**A crystal with a set band gap among crystals of space group P-43m**

Candidates: 10 crystals of space group P-43m. Wanted: a band gap of 1.8 eV, tolerance 0.1 eV. The band gap is computed candidate by candidate with LDA in GPAW. Relaxation of the structures preceded these runs and used r2SCAN.

The mean atomic mass is already known for every candidate:

```
candidate,mean atomic mass (u)
Be4SO3,15
B4Sb3P,55
Nb2Cd3P4,72
Nb2Cd3As4,91
Sn7C,105
Al4Sb3P,63
Be4Se3O,36
Nb2Cd3Sb4,112
V4Fe4Bi3Sb,98
ZrHf3O8,63
```

For crystals of space group P-43m, earlier results link mean atomic mass and band gap. A higher mean atomic mass mostly means a smaller band gap. The next candidate is chosen on that basis.

The search starts with Sn7C, which gives 0.0 eV. The value is too low, so the search moves to a lower mean atomic mass. Al4Sb3P has 63 u, and its result is 0.8 eV. Too low. So the next pick has a lower mean atomic mass. Be4Se3O, with 36 u, gives 1.7 eV. This is the crystal the search was for. The search ends.